Goal: find the strain along [1-100] under uniaxial stress at which TiB2 (P6/mmm) has a transverse strain of 0.34 % within 0.03 %, using r2SCAN calculations in the unnamed plane-wave code. Runs are possible only at -2.4, -1.2, +1.2 and +2.4 %.

At +1.2 %, the first run gives -0.15 %. So far the result is too low. Because a crystal that is stretched in one direction usually shrinks across it, the search turns to -1.2 %. The run there gives 0.17 %. From the last two results, a straight line suggests roughly -2.5 %. The nearest choice is -2.4 %, which gives 0.34 %. The target of 0.34 % is met within the tolerance, and the search is complete after three runs.